This search concerns KLiNb2O6 (R32) and its lattice parameter a. The target is 5.4800 Å, with a tolerance of 0.0080 Å. The setting to vary is the pressure, and the runs use SevenNet-0 in SevenNet. Runs can be carried out at 0, 3, 6 and 12 GPa and at no other settings.

At 0 GPa, the first run gives 5.5783 Å. At this point the value is too high. The relevant fact is that pressure usually shortens the lattice parameters. This points to 3 GPa as the next setting. The run gives 5.5279 Å. The last two runs define a straight line. That line meets the target at about 5.9 GPa. The next run is at the nearest available setting, 6 GPa, and gives 5.4836 Å. The search is complete. At 6 GPa the result is 5.4836 Å, close enough to 5.4800 Å.